At what biaxial strain in the (100) plane is the density of GaPt6Pb (P4/mmm) equal to 17.98 g/cm³, within 0.01 g/cm³? We answer with PBE runs in SIESTA. The search is restricted to 0, +0.5, +1 and +1.5 %, since no other settings can be run.

The first run, at 0 %, gives 18.03 g/cm³. With the value too high and given that stretching a crystal usually lowers its density, the search moves to +1 %. Result: 17.93 g/cm³. A linear estimate gives about +0.50 %. The nearest setting that can be run is +0.5 %. It gives 17.98 g/cm³. This lies within the tolerance, so the search ends after three runs.